Which of these 15 crystals that contain beryllium has a density of 4.89 g/cm³, to within 0.20 g/cm³? We find out by calculating candidates one after another with PBE in GPAW.

The mean atomic mass of each candidate is already known and is listed below.

| candidate | mean atomic mass (u) |
|---|---|
| BeAu4S6 (R-3m) | 89.9 |
| BePbAs2 (R3m) | 91.5 |
| BeH2 (P3_121) | 3.7 |
| Zn5BeTeS5 (P3m1) | 52.0 |
| BeHg2SeS2 (P3m1) | 92.2 |
| Be2Ge2As3P (Pm) | 52.4 |
| Be2Cu (cubic Laves) | 27.2 |
| ZnBeHgTe3 (P3m1) | 109.6 |
| Mg2BeSeS2 (P3m1) | 33.5 |
| TaBe2 (cubic Laves) | 66.3 |
| K4BeP2 (R-3m) | 32.5 |
| Zn6BeCdS8 (P-42m) | 48.1 |
| BeSiN2 (I-42d) | 16.3 |
| Zn3BeTe4 (Amm2) | 89.4 |
| BeInP (P4/nmm) | 51.6 |

The choice is guided by earlier results for crystals that contain beryllium, where a higher mean atomic mass usually came with a higher density. First up is BeSiN2, with a density of 3.16 g/cm³. The result is below target, so a higher mean atomic mass is called for. Zn6BeCdS8 has 48.1 u and comes out at 4.00 g/cm³. A straight line through the last two results puts the target at a mean atomic mass of about 81.8 u. Of the crystals left, Zn3BeTe4 comes nearest, at 89.4 u, and it gives 5.39 g/cm³. From the last two runs, a linear estimate suggests a mean atomic mass near 74.5 u. TaBe2 is closest among the rest at 66.3 u, and it comes out at 9.49 g/cm³. The result for TaBe2 goes the opposite way from what the rule of thumb suggests. Clearly more than mean atomic mass is at play here. We keep going. Since the value is too high, we try BeInP, which has a lower mean atomic mass of 51.6 u. Result: 4.74 g/cm³. The search is done, since this crystal is the match. Total: five runs.